For LiH2ClO (Cmcm), the biaxial strain in the (100) plane giving a minimum direct gap of 6.091 eV within 0.005 eV is located with r2SCAN calculations in the unnamed code. Computations were restricted to -0.75, 0, +0.75 and +1.5 %.

We start at -0.75 %, which gives 6.202 eV.

The value from the first run, made at an extreme setting, exceeds the target. The search therefore moves to the settings on one side, starting with +0.75 %, which gives 6.130 eV.

A linear estimate from the last two runs puts the target at about +1.56 %. The nearest setting available is +1.5 %, which gives 6.093 eV.

This lies within tolerance, so the search stops after three runs.